This section determines, by PBEsol calculations in VASP 6.6.1, the biaxial strain in the (001) plane for which the mean nearest-neighbour distance of Co3Cu3Sn2 (Amm2) is 2.498 Å, within 0.002 Å. Calculations can be carried out only at the following settings: -4.5, -3, -1.5 and 0 %.

The first run, at 0 %, gives 2.537 Å.
At this stage the result was too high. It is known that stretching a crystal usually moves its atoms apart. Accordingly, the search moved to −3 %, where the calculated value was 2.499 Å.
This result lies within the tolerance, and the search ended.